A search of crystals of the WC type for a given minimum optical phonon frequency

We seek, among 12 crystals of the WC type, a crystal whose minimum optical phonon frequency is 471.6 cm⁻¹ to within 20.0 cm⁻¹. Each candidate is calculated in turn using r2SCAN in the unnamed code.

From earlier calculations, the candidates have the following mean nearest-neighbour distance:

| candidate | mean nearest-neighbour distance (Å) |
|---|---|
| AgPd | 2.817 |
| HfSe | 2.717 |
| TaC | 2.267 |
| NbN | 2.231 |
| GaAg | 2.795 |
| AlRh | 2.541 |
| CdPd | 2.799 |
| WC | 2.199 |
| InHg | 3.152 |
| RuW | 2.736 |
| AlCu | 2.568 |
| TiSe | 2.598 |

Earlier results for crystals of the WC type show that those with a larger mean nearest-neighbour distance mostly have a lower minimum optical phonon frequency. This guides the choice of the next candidate.

A first calculation, for AlRh, yields a minimum optical phonon frequency of 225.7 cm⁻¹.

The result falls short of the target. We therefore choose WC, whose mean nearest-neighbour distance is smaller (2.199 Å), and obtain 568.9 cm⁻¹.

The line through the two most recent results reaches the target near a mean nearest-neighbour distance of 2.296 Å. We take TaC (2.267 Å) and obtain 484.8 cm⁻¹.

Since this agrees with the target 471.6 cm⁻¹, the crystal sought has been found.